# Finding the biaxial strain in the (100) plane that gives AlCu (C2/m) a target strain normal to the plane

A strain normal to the plane of 1.49 %, within 0.10 %, is targeted for AlCu (C2/m) by varying the biaxial strain in the (100) plane. All runs were made in VASP 6.6.1 with PBE. Apart from -2.4, -1.2, +1.2 and +2.4 %, no settings are accessible to the runs.

A first calculation was made at -1.2 %, giving 0.66 %.

The value so far is too low. Since a crystal that is stretched in a plane usually gets thinner across it, the next run uses -2.4 %, which gives 1.53 %.

With this, the tolerance is satisfied and the search was stopped.